**Setting the elastic constant C44 of Rh (fcc) by variation of pressure**

Task: find the pressure at which Rh (fcc) has an elastic constant C44 of 227.7 GPa (tolerance 3.0 GPa). Calculations are run with PBEsol in VASP 6.6.1. Runs are possible only at the following settings: 0, 5, 10, 15 and 20 GPa.

At 20 GPa, 264.5 GPa is obtained. 15 GPa was chosen next, because the first run, made at one end of the range, had given a value that was too high and left settings on only one side. It gave 251.9 GPa. A straight line through the last two runs reaches the target at about 5.4 GPa. The nearest available setting, 5 GPa, gives 225.9 GPa. The value is within the tolerance, and the search was stopped here, after three runs.